For Se (P3_121), the biaxial strain in the (0001) plane is varied until the maximum zone-centre phonon frequency without LO shift is 206 cm⁻¹ within 1 cm⁻¹. Each run is a PBE+D3(BJ) calculation in the unnamed plane-wave code. Calculations are available at -3, -1.5, 0, +1.5 and +3 % and at no other settings.

At 0 % the result is 203 cm⁻¹. The value is below the target. A single run says nothing about direction, so +3 % is tried as well and gives 209 cm⁻¹. A linear estimate from the last two runs points to about +1.5 %. The closest available setting, +1.5 %, gives 206 cm⁻¹. Target reached within the tolerance after three runs, so no further runs are needed.